There are 9 sheets that contain zirconium to choose from. The target is an ionisation energy of 6.33 eV, with a tolerance of 0.03 eV. The candidates are calculated one after another with PBE+D3(BJ) in VASP.

Earlier calculations give the mean nearest-neighbour distance for every candidate. We collect them in the following table.

```
candidate	form	mean nearest-neighbour distance (Å)
ZrHf3Se7S	2 layers	2.6273
Zr2HfSe6	single layer	2.6760
ZrMo2O8	single layer	1.7906
ZrHfSe2S2	2 layers	2.5835
ZrHfSe3S	single layer	2.6063
ZrPtSn2Se8	2 layers	2.5809
ZrHf2Se6	2 layers	2.6678
ZrHf2Se4S2	2 layers	2.5964
ZrSe2	5 layers	2.7056
```

Among sheets that contain zirconium, a larger mean nearest-neighbour distance mostly goes with a lower ionisation energy. This is known from earlier results. It helps us choose the next candidate. The search begins with ZrHf3Se7S. Its ionisation energy is 5.54 eV. This is too low. The next choice is ZrPtSn2Se8, which has a smaller mean nearest-neighbour distance of 2.5809 Å. Its result is 5.70 eV. This result is too low. So the next candidate should have a smaller mean nearest-neighbour distance. I chose ZrMo2O8, with a mean nearest-neighbour distance of 1.7906 Å. It gives 8.81 eV. After three runs, no matching crystal was found. The search rule and the earlier results set the expected mean nearest-neighbour distance between 1.7906 Å and 2.5809 Å. However, no untried candidate has a mean nearest-neighbour distance in this interval. The nearest result belongs to ZrPtSn2Se8, with a value of 5.70 eV.